## Search among crystals that contain gallium for a target Young's modulus

Among 15 crystals that contain gallium, we looked for a Young's modulus of 101.3 GPa to within 9.0 GPa, calculating one candidate at a time with r2SCAN in the unnamed plane-wave code. The table below lists the mean nearest-neighbour distance of each candidate, taken from earlier calculations.

| candidate | mean nearest-neighbour distance (Å) |
|---|---|
| AlGaInSb3 (P6_3mc) | 2.6959 |
| GaIn3As2P2 (R3m) | 2.5074 |
| TaGa3 (I4/mmm) | 2.6795 |
| GaCdBiTe (R3m) | 2.7425 |
| GaInAg2Se4 (I-4) | 2.5043 |
| ZnGa2CdCu2S6 (P1) | 2.3004 |
| AlGaBN3 (P3m1) | 1.7325 |
| AlGaCo2 (Heusler) | 2.4529 |
| GaIn5SbAs5 (P3m1) | 2.6193 |
| Ca2GaAgSe4 (I-42m) | 2.5616 |
| Y5GaN6 (P-6m2) | 2.2534 |
| AlGa3P4 (P-4m2) | 2.3633 |
| Sc3Ga2InN6 (Cm) | 2.1815 |
| Ga6Sb3As2P (P3m1) | 2.5012 |
| MgGa2Te4 (I-4) | 2.6629 |

Earlier results for crystals that contain gallium showed that those with a larger mean nearest-neighbour distance mostly have a lower Young's modulus. This guided the choice of candidates.

For MgGa2Te4, the first candidate, the result was 42.4 GPa. Too low. The next candidate, Ga6Sb3As2P, had a smaller mean nearest-neighbour distance of 2.5012 Å and came out at 96.0 GPa. So this was the crystal in question, found after two runs.